# Finding the biaxial strain in the (001) plane that gives MgO (rock salt) the density we want

Here we're looking for the biaxial strain in the (001) plane that gives MgO (rock salt) a density of 3.46 g/cm³, within 0.01 g/cm³. The calculations are done with PBEsol in VASP 6.6.1. Keep in mind that the choices are -2.4, -1.2, 0, +1.2 and +2.4 %. We can't do a run at any other setting.

Our first run is at 0 %, and it comes out at 3.59 g/cm³.
We know that stretching a crystal usually lowers its density. With the current value too high, the sensible next step is +1.2 %, and that gives 3.53 g/cm³.
If you draw a straight line through the last two points, it reaches the target near +2.6 %. So we go to +2.4 %, the closest available, and get 3.47 g/cm³.
This result meets the target within the tolerance, and with three runs made, we're finished.